Which of the 13 crystals of space group Imm2 that contain phosphorus has a longitudinal speed of sound of 5.371 km/s, give or take 0.200 km/s? I checked one candidate at a time with PET-OMat-S+D3(BJ) calculations in UPET 0.3.1.

Here are the known values of the mean atomic mass for all the candidates.

| candidate | mean atomic mass (u) |
|---|---|
| CuSi2P3 | 35.4 |
| Ga3SbAsP | 72.8 |
| Al2InP2N | 40.8 |
| Ga3AsP2 | 57.7 |
| AuSi2P3 | 57.7 |
| Ga5AsP4 | 54.7 |
| CsInP2S6 | 50.2 |
| Al2InAsP2 | 50.9 |
| In5AsP4 | 77.3 |
| Al5B2P7 | 26.7 |
| Ga2B3PN4 | 25.9 |
| AlGa4In2P7 | 53.7 |
| AgSi2P3 | 42.8 |

Earlier results for crystals of space group Imm2 that contain phosphorus show that those with a higher mean atomic mass mostly have a lower longitudinal speed of sound, so I used that to guide the choice.

I started with In5AsP4, which gave 4.537 km/s.

That is too low, so the next candidate needed a lower mean atomic mass: Ga3AsP2, with 57.7 u. It gave 5.499 km/s.

Since this is within the tolerance, this crystal is the answer, found after two runs.